Calculations in VASP with r2SCAN give the volume per atom of one candidate at a time. The search covers 15 crystals of space group I-4m2. The target is 23.207 Å³, within 0.900 Å³.

The table lists the known mean atomic mass of each candidate:

| candidate | mean atomic mass (u) |
|---|---|
| AlGa2As3 | 65 |
| Zr2SiSnO8 | 38 |
| Cd5TeSe4 | 101 |
| GaB2PN2 | 25 |
| Ga2BSbP2 | 56 |
| SmGa3Ag | 93 |
| NbAlO4 | 31 |
| Zn2CdO3 | 49 |
| AlGa2P3 | 43 |
| TlAgTe2 | 142 |
| GaIn2Bi2P | 125 |
| CdHgSeS | 106 |
| ZnHg2Te3 | 142 |
| Ga3B2N5 | 30 |
| ZnCd2Te3 | 112 |

The choice is guided by earlier results. In crystals of space group I-4m2, a higher mean atomic mass mostly comes with a larger volume per atom. First up: Cd5TeSe4, with a volume per atom of 30.107 Å³. That is too high. So a crystal with a lower mean atomic mass comes next: AlGa2As3, whose mean atomic mass is 65 u. It gives 22.830 Å³. This is within the tolerance. It is the crystal we were looking for.